The aim is to find, among 11 films that contain indium, a crystal whose band gap is 1.37 eV within 0.06 eV. Each candidate is calculated in turn with PBEsol in VASP.

The table lists the mean nearest-neighbour distance for each candidate, taken from earlier calculations.

\begin{tabular}{lrrr}
\hline
candidate & crystal structure & film & mean nearest-neighbour distance (Å) \\
\hline
TaInO4(001) & P2/c & 5.2 Å & 1.911 \\
In5SbAs3P(11-20) & R3m & 6.5 Å & 2.624 \\
InCuO2(11-20) & R-3m & 5.0 Å & 1.883 \\
Cr2In(110) & I4/mmm & 4.3 Å & 2.293 \\
InAgSe2(110) & I-42d & 10.7 Å & 2.564 \\
TaIn3(111) & – & 9 Å, Ta at the surface & 2.867 \\
Al2In2As3P(010) & Cm & 6.2 Å & 2.454 \\
GaInPt(110) & half-Heusler & 6.5 Å & 2.616 \\
ScIn3(111) & Cu3Au type & 5.1 Å & 2.998 \\
In2AsN(11-20) & P3m1 & 3.9 Å & 2.184 \\
GaInCu2O4(11-20) & P-3m1 & 7.8 Å & 1.883 \\
\hline
\end{tabular}

Among films that contain indium, a larger mean nearest-neighbour distance mostly goes with a smaller band gap, according to earlier results. The choice of candidate follows this.

The first candidate is In5SbAs3P(11-20), and its band gap comes out as 0.36 eV. That is too low, so a crystal with a smaller mean nearest-neighbour distance comes next: In2AsN(11-20), with 2.184 Å. It gives 1.38 eV. In2AsN(11-20) meets the target with 1.38 eV, after two runs.